**Matching a density within crystals that contain antimony**

Target: a density of 6.74 g/cm³ ± 0.10 g/cm³, among 16 crystals that contain antimony. Each density is calculated individually with PBEsol in VASP.

The mean atomic mass is available for each candidate beforehand:

| candidate | structure | mean atomic mass (u) |
|---|---|---|
| Al5Sb3AsP | R3m | 61 |
| AlGaIn2Sb4 | P-42m | 102 |
| AlGa5Sb6 | Pm | 92 |
| NiSb | rock salt | 90 |
| SnBiSbTe4 | I-4m2 | 137 |
| AlSbN2 | Cm | 44 |
| Ba2InSbSe5 | Cmc2_1 | 101 |
| AlIn4SbAs5P | Cm | 84 |
| Al3GaSb4 | P3m1 | 80 |
| Al3In3Sb4As2 | Cm | 89 |
| Fe2BiSbO6 | R3 | 54 |
| CaHgGeSb2 | P-6m2 | 111 |
| In4Sb3N | P-4m2 | 105 |
| Ge2BiSbTe2Se3 | Cm | 108 |
| AlIn3Sb2As2 | Pm | 96 |
| AlGa2In2Sb5 | R3m | 100 |

Among crystals that contain antimony, a higher mean atomic mass has mostly gone with a higher density in earlier results. The search uses this to pick candidates.

1. We start with Al3In3Sb4As2. Its density comes out as 4.98 g/cm³.
2. Below the target, so the search turns to a higher mean atomic mass. CaHgGeSb2, at 111 u, yields 6.21 g/cm³.
3. That is too low, so a crystal with a higher mean atomic mass comes next: SnBiSbTe4, with a mean atomic mass of 137 u. It gives 6.78 g/cm³.

This crystal meets the target of 6.74 g/cm³ within tolerance, so the search stops.